**Ge3C (R3m): solving for the pressure at a given lattice parameter a**

The task is to find the pressure that puts the lattice parameter a of Ge3C (R3m) at 3.493 Å, with a tolerance of 0.009 Å. We calculate with PBE, using Quantum ESPRESSO. The available settings are 0, 4, 8 and 12 GPa. There are no runs at any other setting.

At 0 GPa, the result is 3.663 Å. We know that pressure usually shortens the lattice parameters. With the current value too high, that points to 8 GPa, and the run there gives 3.545 Å. Draw a straight line through the last two points: it hits the target near 11.5 GPa. We take 12 GPa, the closest setting, and get 3.492 Å. That is close enough to 3.493 Å, within the tolerance, so the search ends after three runs.